## Determination of the biaxial strain in the (001) plane at which Mg5Cd2O7 (C2/m) attains a target band gap

We searched for the biaxial strain in the (001) plane that brought the band gap of Mg5Cd2O7 (C2/m) to 1.70 eV, within 0.01 eV, using PBEsol calculations performed with the unnamed plane-wave code. The grid of settings comprised -3, -2, -1 and 0 % only.

Starting at 0 %, we obtained 1.59 eV. Since the result from the extreme setting used first was too low, all remaining candidates lay on one side of it. The run with -2 % followed and yielded 1.70 eV. This lay close enough to the target of 1.70 eV, and the search stopped after two runs.